The pressure at which InCuCl4 (P2/m) attains a chosen lattice parameter a

We ask at which pressure the lattice parameter a of InCuCl4 (P2/m) reaches 5.3472 Å, within 0.0300 Å, and answer this with PBE+D3(BJ) calculations in Quantum ESPRESSO. Runs are available at 0, 2, 4 and 8 GPa and at no other settings.

The first run, at 8 GPa, gives 5.1971 Å. The value so far is too low. Since pressure usually shortens the lattice parameters, the next run moved to 4 GPa, which gave 5.3550 Å. That result lies within the tolerance, and no further runs were needed. The search took two runs in total.